# Finding the biaxial strain in the (0001) plane at which FeIr (R-3m) reaches a set in-plane stress

Goal: the biaxial strain in the (0001) plane at which the in-plane stress of FeIr (R-3m) reaches -11.14 GPa, within 2.00 GPa. Calculations use PBEsol in Quantum ESPRESSO. The available settings are -3, -1.5, +1.5 and +3 %. No others can be run.

The first run is at +1.5 %. It gives 8.54 GPa.

The value so far is too high. It is known that more stretching needs more tensile stress. So the next setting is -1.5 %. It gives -10.65 GPa.

This is close enough. The search is complete after two runs.